The question is which biaxial strain in the (100) plane gives Al4Ga2Sb3As3 (Cm) a density of 4.528 g/cm³, with a tolerance of 0.007 g/cm³. PBEsol calculations in VASP settle it. Only the settings -1.5, -0.75, 0, +0.75 and +1.5 % are available for calculation, and no values in between can be run.

Starting at 0 %, the result is 4.489 g/cm³. It is known that stretching a crystal usually lowers its density. Because the current value is too low, the next run used −0.75 % and obtained 4.524 g/cm³. That result is within the tolerance, and the search stops after two runs.